Using VASP 6.6.1 with PBE+D3(BJ), runs at several values of the strain along [100] under uniaxial stress are made until the density of NbW3Se8 (Pmm2) is within 0.01 g/cm³ of 8.61 g/cm³. Runs are available only at the following settings: 0, +1.2, +2.4 and +3.6 %.

The first calculation is done at 0 % and comes out at 8.79 g/cm³. Going to +2.4 % is the natural next step, because the value is too high and stretching a crystal usually lowers its density. The run at +2.4 % gives 8.65 g/cm³. From a straight line through the two latest results, the target should be reached at roughly +3.1 %. At +3.6 %, the nearest setting available, the result is 8.59 g/cm³. The search ends without a match. Settings +2.4 % and +3.6 % are neighbours, and the target of 8.61 g/cm³ falls between their results, yet both miss the tolerance. The nearer one is +3.6 %, which gives 8.59 g/cm³. Drawing a straight line between the two results puts 8.61 g/cm³ at roughly +3.2 %.